For SrS (rock salt), the pressure is to be found at which the density comes to 3.950 g/cm³, with a tolerance of 0.020 g/cm³. The runs are done with LDA in SIESTA. The runs are restricted to 0, 2, 4, 6 and 8 GPa.

At 0 GPa, a value of 3.818 g/cm³ is found in the first run. Because pressure raises the density, a value that is too low indicates on which side the next setting should lie. The setting 4 GPa was taken and yielded 4.055 g/cm³. The last two runs are joined by a straight line, which meets the target at about 2.2 GPa. The nearest setting, 2 GPa, gives 3.942 g/cm³. Since the tolerance is satisfied, the search stops at this point, after three runs.